Objective: one of 13 crystals that contain aluminium with a band gap of 3.138 eV, to within 0.100 eV. Method: LDA in GPAW 26.7.0, one candidate per run. Geometries were taken from a preceding PBE relaxation. Known values of mean atomic mass for all candidates are as follows.

| candidate | structure | mean atomic mass (u) |
|---|---|---|
| KLaAl2Ge2 | Pmm2 | 63 |
| Mg2Al3InS8 | R-3m | 36 |
| AlCu3 | Pmmn | 54 |
| Al3InN4 | Pm | 31 |
| Al3Ga3Bi2Sb3As | Cm | 96 |
| Al4CoRhRu2 | P4/mmm | 59 |
| AlGa5As5P | Pm | 65 |
| Sc2AlN3 | Immm | 26 |
| RbAlO2 | Fd-3m | 36 |
| Al4CuPd | P4/mmm | 46 |
| Al3GaO6 | Pm | 25 |
| AlH3O3 | P2_12_12_1 | 11 |
| GaAlP2 | Ima2 | 40 |

For crystals that contain aluminium, a smaller band gap is mostly found together with a higher mean atomic mass, according to earlier results. Candidates are chosen accordingly. Starting with Sc2AlN3, the band gap is 0.413 eV. The last value lies below the target. Moving to a lower mean atomic mass, AlH3O3 (11 u) is calculated, and 5.499 eV is obtained. Assuming a straight line through the last two results, the target lies at a mean atomic mass of about 18 u. Al3GaO6 (25 u) is closest and yields 3.066 eV. This crystal meets the criterion. The search ends after three runs.